Search over strain along [001] under uniaxial stress for the band gap of BaTi2PbO6 (Amm2)

For BaTi2PbO6 (Amm2), the strain along [001] under uniaxial stress is sought at which the band gap equals 2.34 eV to within 0.01 eV. The runs are done with PBEsol in GPAW 26.7.0. The available settings are limited to -1.6, -0.8, 0, +0.8 and +1.6 %.

The run at 0 % comes first and gives 2.24 eV. With the result too low and only one run so far, a second is made at +0.8 %: 2.29 eV. A linear estimate points to roughly +1.60 %, so the next run is at the nearest setting, +1.6 %. It gives 2.34 eV. This meets the target of 2.34 eV within the tolerance, and the search stops after three runs.